### How I found the pressure for a chosen density in GaN (wurtzite)

At what pressure does GaN (wurtzite) reach a density of 6.38 g/cm³, within 0.02 g/cm³? I worked it out with Stillinger-Weber calculations in LAMMPS. Runs are only possible at 0, 4, 8 and 12 GPa, so I'll stick to those.

At 4 GPa the first calculation gives 6.17 g/cm³. At this point the value is too low. Since pressure raises the density, I moved to 8 GPa, which gave 6.28 g/cm³. Linearly, the last two runs point to about 11.6 GPa. I used 12 GPa, the nearest available setting, which comes out at 6.39 g/cm³. That is within the tolerance, so I stopped there.